We have 15 crystals of three elements and want one whose effective hole mass is 1.097 mₑ, give or take 0.100 mₑ. The effective hole mass is calculated with ABINIT at the PBEsol level, one crystal at a time.

Before we begin, it helps to look at the band gap of each candidate, known from earlier calculations.

```
candidate         structure  band gap (eV)
LuAgS2                 R-3m          1.838
Si3Sn2C5                R3m          0.719
CaPbF4                 R-3m          4.515
TiCoBi         half-Heusler          0.942
Al4GaP5                  Cm          1.452
AlPO4                   I-4          5.700
Al3InN4                C2/m          1.858
SiGeO4              P-42_1m          3.028
Sr3Hf2O7             I4/mmm          3.613
AgAu3O2                R-3m          0.773
Al5GaSb6               P3m1          0.493
KSnF3      cubic perovskite          1.505
Ca3PCl3               Pm-3m          1.655
Li7TaO6                  R3          4.421
LaLuO3                 Imma          3.564
```

A helpful pattern from earlier results on crystals of three elements is that a larger band gap usually comes with a larger effective hole mass. We follow it when choosing. First, Al5GaSb6: the calculation gives 0.155 mₑ. That falls short of the target, so we choose a candidate with a larger band gap, namely Ca3PCl3 at 1.655 eV. The calculation gives 0.410 mₑ. A linear estimate from the last two results suggests a band gap of about 4.786 eV. Among those left, CaPbF4 is nearest at 4.515 eV. Its result is 4.689 mₑ. Fitting a straight line to the last two results, we expect the target near a band gap of 2.114 eV. We try Al3InN4, the nearest remaining candidate at 1.858 eV, and get 0.474 mₑ. We are below the target, so we go to LaLuO3, whose band gap is larger at 3.564 eV. This gives 0.952 mₑ. Using a linear estimate from the last two results, the target should lie at a band gap of about 4.082 eV. The nearest candidate left is Li7TaO6, at 4.421 eV, which gives 1.132 mₑ. This is close enough, so this crystal is our answer after six runs.